# GaAs (wurtzite): adjusting thickness of a film with (10-10) faces to obtain a required band gap

This brief records a search for the thickness of a film with (10-10) faces that brings the band gap of GaAs (wurtzite) to 1.42 eV, to within 0.04 eV, using r2SCAN as implemented in VASP. The admissible settings are limited to 3.4, 6.9, 10.3 and 13.7 Å.

At 13.7 Å, the initial calculation yields 1.22 eV. An extreme setting was used for the first run, and the resulting value fell short of the target. The remaining settings all lie on one side of it. Of these, 10.3 Å came next and gave 1.35 eV. The last step went in the right direction but not far enough, so 3.4 Å is tried next. It gives 2.14 eV. With the target bracketed by 3.4 Å and 10.3 Å, a setting in between, 6.9 Å, is chosen. The result is 1.44 eV. This meets the target within the tolerance. The search concludes after four runs.